Shear strain between [110] and [001] as a control on the maximum zone-centre phonon frequency without LO shift of AlRu (CsCl type)

The target is a maximum zone-centre phonon frequency without LO shift of 332 cm⁻¹ for AlRu (CsCl type), within 2 cm⁻¹. We calculate with PBEsol in the unnamed code to locate the shear strain between [110] and [001] that gives it. Runs are available at 0, +1.5, +3 and +4.5 % and at no other setting.

The search begins at +3 %, which gives 343 cm⁻¹. The value lies above the target. With only one run, the direction is unclear, so a second run at +4.5 % follows and gives 354 cm⁻¹. The last two runs define a straight line that hits the target at about +1.5 %. We calculate at the nearest available setting, +1.5 %, which gives 332 cm⁻¹. The result lies within the tolerance, which ends the search after three runs.

The following table records all runs of this study in the sequence in which we perform them.

```json
[
  {"strain (%)": 3, "max. phonon at Γ, no LO shift (cm⁻¹)": 343},
  {"strain (%)": 4.5, "max. phonon at Γ, no LO shift (cm⁻¹)": 354},
  {"strain (%)": 1.5, "max. phonon at Γ, no LO shift (cm⁻¹)": 332}
]
```